This search seeks the share of Be replaced by Mg for which the formation energy of Be5CdTe6 (P31m) equals -0.421 eV/atom within 0.020 eV/atom. All runs are PET-OMat-S calculations in UPET 0.3.1. Only the settings 0, 20, 60, 80 and 100 % are available for calculation.

Run 1 is at 0 % and gives -0.366 eV/atom. A value that is too high at the end of the range leaves only one direction open. This was the case for the first run. The next run used 60 %. The calculation gave -0.593 eV/atom. A linear estimate from the last two runs places the target near 15 %. The run at 20 %, the nearest available setting, gives -0.413 eV/atom. The target is met at 20 %, with -0.413 eV/atom. In total, three runs were made.